Looking through crystals that contain zirconium for the right density of states near the Fermi level

The aim here is to find, among 12 crystals that contain zirconium, one with a density of states near the Fermi level of 1.08 states/eV per atom to within 0.03 states/eV per atom. Each candidate gets its own vdW-DF-C09 calculation in SIESTA, one after the other. The crystal structures were relaxed beforehand with r2SCAN. Below is the mean atomic mass for every candidate, known before the search starts.

| candidate | structure | mean atomic mass (u) |
|---|---|---|
| ZrHfTaNb2N5 | Imm2 | 70.7 |
| ZrSi4Ge4C | Imm2 | 50.6 |
| ZrTaNbRu3 | P4mm | 111.4 |
| SrCaZrVO6 | F-43m | 36.6 |
| Zr2Hf2C3N | R-3m | 73.7 |
| Zr3C2 | P6_3/mmc | 59.5 |
| Zr2TiWSi4 | Pm | 65.8 |
| BaSrZrVO6 | F-43m | 46.3 |
| Zr3Au | Pm-3n | 117.7 |
| ZrHfTi2Si4 | Pmmm | 59.7 |
| Ba2ZrRuO6 | P4/mmm | 56.3 |
| Zr4C3O | R-3m | 52.1 |

Previous calculations on crystals that contain zirconium show a pattern: where the mean atomic mass is higher, the density of states near the Fermi level is mostly higher as well. This steers our choice.

1. The first candidate is Ba2ZrRuO6, and it gives 0.43 states/eV per atom.
2. Too low. Going to a higher mean atomic mass, we tried ZrTaNbRu3 (111.4 u) and got 0.96 states/eV per atom.
3. Since we fell short, the next candidate is Zr3Au, whose mean atomic mass is higher at 117.7 u. It comes out at 1.10 states/eV per atom.

That matches the target of 1.08 states/eV per atom, so this crystal is our answer and the search is done.